The task: find the biaxial strain in the (100) plane at which B3As2P (Imm2) has a density of 4.471 g/cm³, to within 0.009 g/cm³. Each run is a GFN1-xTB calculation in tblite. Only the settings 0, +0.8, +1.6 and +2.4 % are available for runs.

A first run at 0 % gives 4.652 g/cm³. Because stretching a crystal usually lowers its density, a value that is too high points to +0.8 %. That run gives 4.591 g/cm³. From the last two runs, a linear estimate puts the target at about +2.37 %. At +2.4 %, the nearest available setting, the result is 4.469 g/cm³. That is close enough to the target of 4.471 g/cm³, and we are done after three runs.